Finding a target Debye temperature among crystals of space group P4/mmm

Which of 15 crystals of space group P4/mmm has a Debye temperature of 282.6 K, within 10.0 K? The Debye temperature was calculated with PET-OMat-S in UPET, one candidate at a time. Below are the candidates with their mean atomic mass, a property known in advance.

| candidate | mean atomic mass (u) |
|---|---|
| Al4Ni3Ru | 48 |
| MgPbS2 | 74 |
| NbCo2Ru | 78 |
| CaCdSn2 | 97 |
| Ba2TaFeO6 | 61 |
| TaRhRu2 | 122 |
| NaLiCl2 | 25 |
| Re3W | 186 |
| NiW | 121 |
| Hf2NiRu | 129 |
| SrCoNO2 | 39 |
| TiAl5AgMo | 48 |
| LaEuTi2O6 | 48 |
| Ge2TeS | 76 |
| YAlAs2 | 66 |

For crystals of space group P4/mmm, previous calculations suggest a simple rule: where the mean atomic mass is higher, the Debye temperature is mostly lower. The next candidate is picked accordingly. The first candidate is YAlAs2, whose Debye temperature comes out at 320.2 K. Too high, so we looked for a higher mean atomic mass. The choice is NbCo2Ru, whose mean atomic mass is 78 u, and the result is 478.6 K. The result for NbCo2Ru moved away from the target, against the rule of thumb, so the mean atomic mass is not all that matters. The search continues. Since the value is too high, the next candidate should have a higher mean atomic mass. That is Re3W, at 186 u, and it yields 268.6 K. The value falls short, which points to a crystal with a lower mean atomic mass. Next is TaRhRu2 (122 u), giving 398.6 K. The result lies above the target. We therefore moved to a higher mean atomic mass and tried Hf2NiRu (129 u), which gives 277.6 K. So this is the crystal we were after, and no further candidates need checking.